A screen of crystals that contain calcium for a chosen maximum zone-centre phonon frequency without LO shift

The goal is a maximum zone-centre phonon frequency without LO shift of 758.0 cm⁻¹, within 20.0 cm⁻¹, among 12 crystals that contain calcium. Each candidate is calculated in turn, using SevenNet-l3i5 in SevenNet. For each candidate, the volume per atom from earlier calculations is as follows.

```json
[
  {"candidate": "BaCaZr2O6 (Amm2)", "volume per atom (Å³)": 14.872},
  {"candidate": "CaAl2Ga2 (C2/m)", "volume per atom (Å³)": 20.997},
  {"candidate": "SrCaTa2O6 (Imm2)", "volume per atom (Å³)": 12.982},
  {"candidate": "CaSnBi2O6 (R-3)", "volume per atom (Å³)": 15.583},
  {"candidate": "CaSc2ZrO6 (R3)", "volume per atom (Å³)": 12.880},
  {"candidate": "Ca2Nb2O7 (Cmc2_1)", "volume per atom (Å³)": 13.567},
  {"candidate": "CaCuS2 (P4/mmm)", "volume per atom (Å³)": 20.057},
  {"candidate": "CaMgF4 (Cmmm)", "volume per atom (Å³)": 13.792},
  {"candidate": "Ca2NbRuO6 (I4/m)", "volume per atom (Å³)": 12.273},
  {"candidate": "CaLiAlAu (F-43m)", "volume per atom (Å³)": 18.989},
  {"candidate": "CaZn5O6 (P-4m2)", "volume per atom (Å³)": 13.194},
  {"candidate": "CaMg2HgTe4 (R3m)", "volume per atom (Å³)": 29.171}
]
```

For crystals that contain calcium, earlier results mostly pair a larger volume per atom with a lower maximum zone-centre phonon frequency without LO shift. Candidates are picked with this in mind.

First up is CaCuS2: 256.2 cm⁻¹. Below target, so we choose a smaller volume per atom. Ca2NbRuO6 (12.273 Å³) gives 752.5 cm⁻¹. This crystal is the one sought, so the search ends after two runs.